Tuning the mean nearest-neighbour distance of NaHf2BiO6 (P4/mmm) by pressure

I sought the pressure at which the mean nearest-neighbour distance of NaHf2BiO6 (P4/mmm) comes to 2.1670 Å with a tolerance of 0.0030 Å, running PET-OMAD-S calculations in UPET at several settings. The available data are limited to the settings 0, 5, 10 and 20 GPa.

The run at 0 GPa, with which I began, gives 2.1891 Å. The value so far is too high. Since pressure usually brings the atoms closer together, I move to 10 GPa, which gives 2.1502 Å. From the last two runs, a linear estimate puts the target at roughly 5.7 GPa. At 5 GPa, the nearest available setting, the result is 2.1684 Å. This meets the target of 2.1670 Å within the tolerance, which concludes the search.

For reference, I collect every run from this section in the following table, in the order in which they were carried out.

```
pressure (GPa)	mean nearest-neighbour distance (Å)
0	2.1891
10	2.1502
5	2.1684
```